To find the pressure that gives MgSe (rock salt) a band gap of 1.98 eV within 0.01 eV, I ran a series of PBE calculations with the unnamed plane-wave code. Only a fixed set of settings could be run, namely -2, -1, 0, 0.3, 0.7, 1.5, 3, 5, 7.5 and 10 GPa.

A first run at 1.5 GPa resulted in 1.81 eV.

The value was too low. Since one run alone does not indicate the direction, a second run followed at 10 GPa, giving 1.98 eV.

This falls within the tolerance, and the search was complete.